## Adjusting share of In replaced by Al to reach a set maximum zone-centre vibration frequency for GaIn3N4 (Cm)

Runs with r2SCAN in the unnamed plane-wave code are used to locate the share of In replaced by Al at which the maximum zone-centre vibration frequency of GaIn3N4 (Cm) equals 622.12 cm⁻¹, within 6.00 cm⁻¹. Available settings for the runs: 0, 33.3, 66.7 and 100 %. No other values can be run.

The first calculation, at 66.7 %, yields 727.20 cm⁻¹. Too high. One run does not show which way to go, so a second run at 100 %: 732.54 cm⁻¹. Moving the other way, to 33.3 %, gives 699.41 cm⁻¹. Not yet far enough. Continuing in the same direction to 0 % gives 618.12 cm⁻¹. That meets the target 622.12 cm⁻¹ within tolerance. Search stopped after four runs.